How I picked one of the crystals of three elements for its reflectance at 589 nm

To find which of 11 crystals of three elements reaches a reflectance at 589 nm of 20.09 % (within 2.00 %), I ran r2SCAN in VASP 6.6.1 on one candidate after another.

I collected the band gap of the candidates from earlier calculations in this table:

```
candidate         structure  band gap (eV)
CdHg3S4               Pm-3m            0.0
CaHF                 P4/nmm            3.1
Cu2GeS3                Imm2            0.0
ZnPb3Se4              Pm-3m            0.0
CaHF                 P4_222            3.8
TiGeO3     cubic perovskite            2.4
Al7InN8               P-3m1            4.4
Sc3GaN4               P-43m            2.4
CaWS4                I4_1/a            1.2
GaCuSe2               I-42d            0.6
Cu4TeSe5               I4/m            0.0
```

In earlier results for crystals of three elements, the ones with a larger band gap mostly had a lower reflectance at 589 nm, which is what I used here. For CaHF (P4_222), my first candidate, the reflectance at 589 nm is 7.03 %. The value is too low, so Sc3GaN4 is tried next for its smaller band gap of 2.4 eV. It gives 20.50 %. So this is the crystal I was looking for.